Which of 8 crystals of space group P-62c has a formation energy of -0.747 eV/atom, within 0.070 eV/atom? We calculated the formation energy with PBEsol in VASP, one candidate at a time. The known values of the mean atomic mass for the candidates are given in the following table.

```
candidate    mean atomic mass (u)
V2WC3                       53.63
TaV2C3                      53.14
W3P2N                      104.58
BaAlGaH2O3                  35.51
Pd6Si2Ge                    85.26
BaAlGaCl2O3                 44.12
TiTaWN3                     75.78
Ta2NbC3                     81.81
```

Earlier results establish a tendency within crystals of space group P-62c: those with a higher mean atomic mass mostly have a higher formation energy. The candidates were chosen with this in mind. The first candidate, BaAlGaCl2O3, gives a formation energy of -2.338 eV/atom. As the result falls short of the target, we turned to a crystal with a higher mean atomic mass, namely Pd6Si2Ge (85.26 u), which yields -0.707 eV/atom. The result lies within the tolerance, and this crystal is therefore the one sought.